This entry searches 11 crystals of space group Fm-3m for an effective hole mass of 1.282 mₑ within 0.040 mₑ, calculating one candidate at a time by r2SCAN in GPAW 26.7.0.

For each candidate, the table gives its minimum direct gap from earlier calculations.

| candidate | minimum direct gap (eV) |
|---|---|
| LiTlCl3 | 1.65 |
| Cs2AgBiBr6 | 2.68 |
| Ca2ZrHfO6 | 4.07 |
| Rb2AgSbBr6 | 2.20 |
| YAg3Br6 | 1.19 |
| K3PCl6 | 3.24 |
| K2AgSbBr6 | 2.20 |
| CsTlF3 | 3.09 |
| Na2AgSbBr6 | 2.20 |
| Li2AgSbBr6 | 2.20 |
| Cs2AgSbBr6 | 2.21 |

For crystals of space group Fm-3m, earlier results show that a larger effective hole mass mostly comes with a larger minimum direct gap. This guides my choice among the candidates.

A first calculation, for Na2AgSbBr6, gives an effective hole mass of 0.317 mₑ.

Since the result lies below the target, I choose a candidate with a larger minimum direct gap. It is Ca2ZrHfO6 (4.07 eV), and the result is 1.294 mₑ.

So this is the crystal the search was meant to find.